We want to find the pressure at which Re (hcp) has a mean nearest-neighbour distance of 2.713 Å, allowing 0.001 Å either way. Each run is a calculation with LDA in SIESTA 5.4.2. Runs are available at 0, 2.5, 5 and 10 GPa and at no other settings.

Our starting point is 0 GPa, which gives 2.719 Å. The value so far is too high. We know that pressure usually brings the atoms closer together, so the next setting to try is 5 GPa. It gives 2.708 Å. From a linear estimate through the last two runs we get about 2.7 GPa, so we run at the nearest available setting, 2.5 GPa. It gives 2.713 Å. This is within the tolerance of the target, so the search ends here after three runs.